This search looks for the pressure that gives Si3Ge3Sn2 (P3m1) a lattice parameter a of 4.04 Å, to within 0.01 Å. Each run is a rev-vdW-DF2 calculation in VASP. Runs can be made at 0, 2, 4 and 8 GPa only.

A first calculation at 0 GPa yields 4.13 Å. The last result was too high. In general, pressure usually shortens the lattice parameters. This led to 4 GPa as the next setting, with a result of 4.04 Å. The result lies within the tolerance. No further runs were needed.